## The thickness of a film with (110) faces at which SrCl2 (fluorite) attains a prescribed mean nearest-neighbour distance

The question is at which thickness of a film with (110) faces the mean nearest-neighbour distance of SrCl2 (fluorite) reaches 2.975 Å, within 0.001 Å. It is answered by calculations with r2SCAN in the unnamed plane-wave code. At settings other than 7.3, 12.2, 17.1 and 22 Å, no runs could be done.

A first run is made at 7.3 Å. It gives 2.958 Å.

Since the search began at an end of the range and the result there is too low, only one side of the range is left to examine. The calculation at 17.1 Å gives 2.974 Å.

Since this value satisfies the tolerance, the search terminates after two runs.